### Adjusting biaxial strain in the (110) plane to reach a chosen mean nearest-neighbour distance in Fe6NiPt (P4/mmm)

For Fe6NiPt (P4/mmm), I searched for the biaxial strain in the (110) plane that brings the mean nearest-neighbour distance to 2.4549 Å ± 0.0006 Å. All runs used PBEsol in VASP. Calculations can be carried out at -2.25, -1.5, -0.75 and 0 % and at no other setting.

The first run, at 0 %, gave 2.4677 Å. At this point the result is too high. I know that stretching a crystal usually moves its atoms apart, so the next setting to try is -0.75 %. It gave 2.4630 Å. The linear estimate from the two latest runs is -2.04 %. Taking the nearest setting, -2.25 %, I obtained 2.4553 Å. The result lies within the tolerance of the target, so no further runs are needed.